Among 12 crystals that contain barium, one with a minimum direct gap of 3.9 eV to within 0.1 eV is sought. Candidates are calculated one after another, using HSE06 in VASP. Earlier calculations give the following values of volume per atom for the candidates.

| candidate | structure | volume per atom (Å³) |
|---|---|---|
| BaMg2AsP | P3m1 | 25.87 |
| Ba2TiPbO6 | Fm-3m | 13.96 |
| Ba2TaBiO6 | C2/m | 15.68 |
| BaSe | CsCl type | 31.21 |
| Ba2ScTaO6 | Fm-3m | 13.92 |
| BaGeF6 | R-3m | 14.07 |
| Ba2BiAsO6 | Fm-3m | 14.38 |
| Ba5TeSe4 | I4/m | 37.89 |
| Ba2HfTiO6 | Fm-3m | 13.42 |
| Ba2HfTiO6 | P4mm | 13.62 |
| Ba3SnO4 | Amm2 | 20.15 |
| Ba2HfSe4 | I4/mmm | 30.96 |

Earlier results show that for crystals that contain barium the minimum direct gap is mostly smaller when the volume per atom is larger. The choice of candidates follows this trend.

Ba2TiPbO6 is calculated first. Its minimum direct gap is 3.1 eV. With the value too low, the next choice is Ba2HfTiO6 (Fm-3m), whose volume per atom of 13.42 Å³ is smaller. The calculation gives 4.0 eV. This meets the target within the tolerance, and the crystal sought is thus identified.